Target: a Debye temperature of 452.2 K (within 10.0 K) for Pd (fcc). The share of Pd replaced by Rh is varied and each setting is calculated with PET-OMAD-S in UPET. The answer is limited to the computed settings, which are 0, 25, 50, 75 and 100 %.

At 0 %, the starting point, the result is 226.0 K. A value below the target at the end of the range leaves only one direction open. The run with 25 % comes next and gives 332.4 K.

A straight line through the last two runs reaches the target at about 53 %. The nearest available setting, 50 %, gives 397.6 K. Drawing a straight line through the last two runs puts the target near 71 %. The closest available setting is 75 %, which gives 448.9 K. With this run the target of 452.2 K is reached within the tolerance, after four runs in all.